The task is to find one of 14 crystals that contain magnesium whose band gap is 4.4 eV, within 0.1 eV. The band gap is obtained from calculations with HSE06@PBE in GPAW, made for a single candidate at a time. Before these calculations were made, the structures had been relaxed with a different method, PBE.

Each candidate's mean atomic mass is known beforehand, as the following table shows.

```
candidate,structure,mean atomic mass (u)
Mg3Zn5Te8,Cm,88.8
Mg5Cd3Se3S5,Cm,53.5
SrMgZnN2,P2/m,41.1
MgBe3O4,P3m1,14.4
Mg4SiSnO8,F-43m,26.6
MgZn3SeS3,Pm,49.4
MgZn2CdO4,Amm2,41.4
Mg7ZnO8,P2/m,22.7
MgGeO3,R32,29.0
MgCdPb2O4,Pm,76.9
Mg4Zr2SiSnN8,P1,33.7
MgZnO2,Pmc2_1,30.4
Mg2SnO4,Pbam,33.0
MgZn3O4,I-42m,35.6
```

Earlier results for crystals that contain magnesium show that those with a higher mean atomic mass mostly have a smaller band gap. This guides the choice among the candidates.

1. For the first candidate, Mg5Cd3Se3S5, the band gap is found to be 2.7 eV.
2. This is too low, so a crystal with a lower mean atomic mass comes next: Mg4SiSnO8, whose mean atomic mass is 26.6 u. It gives 4.8 eV.
3. As the last result is too high, we move to Mg2SnO4, whose mean atomic mass is higher at 33.0 u, and obtain 4.3 eV.

The value lies within the tolerance, so this is the crystal the search was meant to find.